## Finding the biaxial strain in the (0001) plane that gives Al2AsP (R3m) a chosen mean nearest-neighbour distance

We seek the biaxial strain in the (0001) plane at which Al2AsP (R3m) has a mean nearest-neighbour distance of 2.3857 Å, to within 0.0020 Å, and determine it with PET-MAD-S 1.6 calculations in UPET 0.3.1. For this question the available settings are -2.4, -1.2, 0, +1.2 and +2.4 %, and the answer must be drawn from among them.

Starting at +2.4 %, we find 2.4147 Å. The value so far is too high. Since stretching a crystal usually moves its atoms apart, the next setting lies on the side that corrects this, and it is +1.2 %. It gives 2.4066 Å. A linear estimate from the last two runs places the target near -1.9 %. We take the nearest available setting, -2.4 %, and obtain 2.3736 Å. A straight line through the last two points meets the target at about -1.1 %. The nearest available setting, -1.2 %, yields 2.3855 Å. The result meets the target of 2.3857 Å within the tolerance, which ends the search after four runs.